# The elastic constant C33 across crystals of four elements and a match to the target

To find which of 11 crystals of four elements has an elastic constant C33 within 10.0 GPa of 78.1 GPa, I calculated the candidates in turn with SevenNet-l3i5, using SevenNet. Earlier calculations give the mean nearest-neighbour distance for each candidate, as follows:

<table>
<tr><th>candidate</th><th>mean nearest-neighbour distance (Å)</th></tr>
<tr><td>Ba2ScTaO6 (P4/mmm)</td><td>2.191</td></tr>
<tr><td>TiMoCN (P4/mmm)</td><td>2.138</td></tr>
<tr><td>Ga3InCu4O8 (P-3m1)</td><td>1.911</td></tr>
<tr><td>Zr3Cu3AuPb2 (P-62m)</td><td>2.669</td></tr>
<tr><td>NiCu2PdSn4 (P-3m1)</td><td>2.607</td></tr>
<tr><td>ScGa2InSe6 (P-3m1)</td><td>2.589</td></tr>
<tr><td>Ba2NbBiO6 (P4/mmm)</td><td>2.283</td></tr>
<tr><td>Li2TaNbS6 (R3)</td><td>2.389</td></tr>
<tr><td>Ti2Nb3VN6 (P3m1)</td><td>2.140</td></tr>
<tr><td>CuAuSnBi (P3m1)</td><td>2.736</td></tr>
<tr><td>K2Ge2CS (P3m1)</td><td>2.536</td></tr>
</table>

From what we already know about crystals of four elements, a lower elastic constant C33 usually comes with a larger mean nearest-neighbour distance. That guided the next pick. The first candidate was Ga3InCu4O8. Its elastic constant C33 is 427.9 GPa. Too high. Next I took Li2TaNbS6, whose mean nearest-neighbour distance is larger (2.389 Å), and got 80.6 GPa. So this is the crystal I was looking for, and I stopped after two runs.